We want the mean nearest-neighbour distance of NbRu3 (Cu3Au type) to come to 2.66 Å, within 0.01 Å, by changing the biaxial strain in the (001) plane. Calculations with PBEsol in the unnamed plane-wave code show when it does. Keep in mind that runs can be done at -2.4, -1.6, -0.8 and 0 % and nowhere in between.

The search begins at 0 %, which gives 2.72 Å. The current value is too high. Since stretching a crystal usually moves its atoms apart, we choose −1.6 %, and the result is 2.68 Å. A straight line through the last two runs reaches the target at about −2.40 %. The nearest available setting is −2.4 %, which gives 2.66 Å. This is within the tolerance, so the search stops here.